## Reaching a wanted band gap in LaOF (P4/nmm) by adjusting the strain along [110] under uniaxial stress

We now ask at which strain along [110] under uniaxial stress the band gap of LaOF (P4/nmm) reaches 4.65 eV, to within 0.01 eV, and we answer this with calculations using PBE in Elk. The geometries entering these calculations come from a prior relaxation with PBEsol. In answering this, we are restricted to the settings at which a run can be made, namely -3.6, -2.4, -1.2 and 0 %.

Starting at 0 %, we obtain 4.69 eV.

The first run was made at one end of the range of settings, and its value came out too high. Only settings on one side of it are left to try, so we turn next to -1.2 %, which gives 4.64 eV.

At -1.2 % we have 4.64 eV, close enough to 4.65 eV, and the search is complete after two runs.